A wanted volume per atom for BeO (P4_2/mnm): finding the right biaxial strain in the (110) plane

A value of the biaxial strain in the (110) plane is looked for at which the volume per atom of BeO (P4_2/mnm) lies within 0.030 Å³ of 7.544 Å³. The calculations are done in the unnamed plane-wave code with PBEsol. It should be kept in mind that runs are possible at 0, +1.5, +3 and +4.5 % and at no other settings.

The search is started at 0 %, where 7.134 Å³ is obtained. The result obtained so far is too low. This can be corrected by using the fact that stretching a crystal usually gives it more volume. On that basis +1.5 % is chosen, giving 7.290 Å³. From the last two runs, a straight line gives about +3.9 % for the target. The closest available setting, +4.5 %, is chosen, and 7.609 Å³ is found. Since the target falls between the values found at +1.5 % and +4.5 %, a setting between them is chosen next: +3 %. This gives 7.448 Å³. For the target of 7.544 Å³, the two neighbouring settings +3 % and +4.5 % bracket the value, but each misses it by more than the tolerance. The closest result is therefore taken: 7.609 Å³, obtained with +4.5 %. A linear estimate places the target at about +3.9 %.